Calculations with PW91 in ABINIT were used to find, among 9 crystals of space group Fm-3m, one whose band gap is 2.47 eV, within 0.20 eV. One candidate was calculated at a time. Structural relaxation had been carried out beforehand with PBEsol.

Below, each candidate is given with its mean atomic mass, which was known in advance.

| candidate | mean atomic mass (u) |
|---|---|
| K2TaNbO6 | 45 |
| Cs2InAgCl6 | 70 |
| KNa2ScF6 | 24 |
| Cs2CdPbF6 | 70 |
| K2NbSbO6 | 39 |
| K2NbBiO6 | 48 |
| KNa2AlF6 | 23 |
| Ba2ZrTiO6 | 51 |
| KNa2BiF6 | 41 |

The candidates were chosen with the help of earlier results for crystals of space group Fm-3m, in which a higher mean atomic mass mostly goes together with a smaller band gap.

A value of 5.45 eV was obtained for KNa2AlF6, the first candidate.

To bring the result down, K2NbBiO6 was taken next, as its mean atomic mass of 48 u is higher. It gave 0.45 eV.

A straight line through the last two results puts the target at a mean atomic mass of about 38 u. Of the candidates left, K2NbSbO6 comes nearest (39 u), and it gave 2.34 eV.

The tolerance is met, so this is the crystal that was being looked for.